This search determines the pressure that brings the volume per atom of TiAlIrRu (P4mm) to 13.62 Å³, within 0.02 Å³. Calculations use PBEsol and are performed in Quantum ESPRESSO 7.5. Runs are available only at the following settings: 0, 3, 6 and 9 GPa.

The first run is made at 0 GPa and gives 13.79 Å³.

As pressure lowers the volume per atom, a value that is too high indicates on which side to continue. The next run uses 6 GPa and yields 13.47 Å³.

A straight line through the two most recent results crosses the target at approximately 3.2 GPa. Calculated at 3 GPa: 13.63 Å³.

This meets the target within the tolerance, which concludes the search.